Task: find the pressure that brings the mean nearest-neighbour distance of InP (wurtzite) to 2.527 Å (tolerance 0.001 Å). Method: PBEsol, program: GPAW 26.7.0. The calculations are restricted to the settings 0, 0.5, 1 and 1.5 GPa.

At 1 GPa, the first run yields 2.529 Å. The last result is too high, and pressure usually brings the atoms closer together. Accordingly, 1.5 GPa is tried next. It yields 2.523 Å. No setting meets the tolerance. The target 2.527 Å lies between the results for 1 GPa and 1.5 GPa, which are neighbours, but neither result is close enough. The closest is 1 GPa, with 2.529 Å. A straight line between the two results reaches the target at about 1.17 GPa.